Goal: a transverse speed of sound of 3.1 km/s, to within 0.1 km/s. The candidates are 12 crystals of space group C2/c. PET-OMat-S calculations in UPET are run for one at a time. From earlier calculations, we already have the mean nearest-neighbour distance for each candidate:

| candidate | mean nearest-neighbour distance (Å) |
|---|---|
| Rb3GaP2 | 2.8170 |
| Pt4B3 | 2.1062 |
| RbFeTe2 | 2.8421 |
| Li5HfP3 | 2.5247 |
| PtP2 | 2.2610 |
| KFeTe2 | 2.8028 |
| FeAs4 | 2.3460 |
| CsFeTe2 | 2.8813 |
| Ta2NbC3 | 2.2286 |
| Pd3Ir | 2.7022 |
| LiAgPtH2 | 1.8489 |
| HfNb3N4 | 2.2215 |

Earlier results for crystals of space group C2/c show a trend. Those with a larger mean nearest-neighbour distance mostly have a lower transverse speed of sound. This guides the choice.

The first candidate is Ta2NbC3. Its transverse speed of sound comes out at 3.8 km/s. Too high. We move to a larger mean nearest-neighbour distance and pick Li5HfP3 (2.5247 Å). The result is 3.1 km/s. The result matches 3.1 km/s within the tolerance. The search among the crystals stops here.